The question to be answered is which of 13 crystals that contain hafnium has a band gap of 3.95 eV, within 0.20 eV. The band gap is calculated for one candidate at a time with PBEsol in CP2K. Before the values were computed, the structures were relaxed with PBE+D3(BJ). The following table gives the known mean atomic mass of every candidate.

```
candidate            mean atomic mass (u)
Hf2TiSe6 (P-3m1)                       98
Hf5Se2S8 (P-3m1)                       87
Zr2Hf2SnS10 (P-3m1)                    65
ZrHfSe2S2 (Pm)                         82
HfSeS (Pm)                             97
HfO2 (CdI2 type)                       70
ZrHf2Te2Se4 (C2/m)                    113
ZrHf2Te3Se3 (P3m1)                    119
HfSeS (P-3m1)                          97
HfCl4 (P2/c)                           64
HfSnS4 (C2/m)                          71
ZrHfCl8 (P2)                           55
HfPbPN (R3m)                          108
```

Earlier results for crystals that contain hafnium show a tendency for a higher mean atomic mass to go with a smaller band gap, and this tendency guides the search. A first calculation is made for HfSnS4, giving 0.00 eV. A value below the target calls for a crystal with a lower mean atomic mass. The choice falls on HfCl4 (64 u), which yields 3.88 eV. Since the target of 3.95 eV is met within the tolerance, this crystal is taken as the answer.